Target density of Ga2AsP (Cm): scan over biaxial strain in the (010) plane

We searched for the biaxial strain in the (010) plane that brought the density of Ga2AsP (Cm) to 4.550 g/cm³, within 0.020 g/cm³, using MACE-MPA-0 calculations in MACE. Runs could be carried out only at 0, +1.2, +2.4 and +3.6 %.

We started at 0 %, which gave 4.585 g/cm³. Because stretching a crystal usually lowers its density, a value that was too high pointed towards +1.2 %. The run at +1.2 % gave 4.510 g/cm³. We found no available setting that gave 4.550 g/cm³ within the tolerance. The target fell between the results of the adjacent settings 0 % and +1.2 %, with 0 % the closer at 4.585 g/cm³. A linear estimate put the crossing near +0.6 %.